Selection among crystals that contain gallium by bulk modulus

The aim is to find, among 12 crystals that contain gallium, a crystal whose bulk modulus equals 228 GPa to within 7 GPa. Candidates are evaluated successively by r2SCAN+D4 calculations with the unnamed plane-wave code. For each candidate, the formation energy has been determined in earlier calculations. These values are collected below.

| candidate | structure | formation energy (eV/atom) |
|---|---|---|
| Ga2TeSe | P-6m2 | -0.5189 |
| GaAlSb2 | Pmn2_1 | -0.2238 |
| GaIn2Sb2P | P3m1 | -0.2215 |
| GaInCu2O4 | P-6m2 | -1.3904 |
| Ga4TeSe2S | P3m1 | -0.6112 |
| LuGaO3 | R-3 | -2.9415 |
| AlGaS3 | R3c | -1.0129 |
| Ga4AsP3 | Amm2 | -0.4979 |
| Al2GaInO6 | R3 | -2.6271 |
| AlGaTeSe | P3m1 | -0.5695 |
| Ga2SeS | P-6m2 | -0.7458 |
| GaAlP2 | Pmn2_1 | -0.6269 |

Within crystals that contain gallium, a higher formation energy has mostly been found together with a lower bulk modulus in previous results, and this observation informs which candidate is examined next.

The first candidate is GaInCu2O4, with a calculated bulk modulus of 156 GPa. The result being too low, the search proceeds to Al2GaInO6, whose formation energy of -2.6271 eV/atom is lower. It returns 226 GPa. This crystal is therefore the one sought, and the search ends after two runs.